# Finding the share of Pd replaced by Au at which PdPt4 (R-3m) reaches a target density

Using PBE in VASP 6.6.1, we search for the share of Pd replaced by Au at which the density of PdPt4 (R-3m) equals 19.391 g/cm³ to within 0.060 g/cm³. In answering this, we are restricted to the settings at which a run can be made, namely 0, 33.3, 66.7 and 100 %.

The search opens with a run at 66.7 %, which gives 19.831 g/cm³.

Since the result is too high and one point does not reveal the direction, we try 33.3 % next and obtain 19.408 g/cm³.

That falls within the tolerance, so no further runs are needed, and the search is complete after two runs.